**Adjustment of the volume per atom of MgSbF5 (P2_1/c) by variation of biaxial strain in the (010) plane**

For MgSbF5 (P2_1/c), the biaxial strain in the (010) plane was sought at which the volume per atom equals 13.494 Å³ to within 0.020 Å³, using UPET 0.3.1 with PET-MAD-S 1.6. Calculations are available only at -0.8, 0, +0.8 and +1.6 %.

The search was started at 0 %, where a value of 13.635 Å³ was obtained. Because stretching a crystal usually gives it more volume, a result that is too high indicates on which side the next setting lies. −0.8 % was therefore run, giving 13.504 Å³. The required value of 13.494 Å³ is reproduced within the tolerance. No further settings were tried.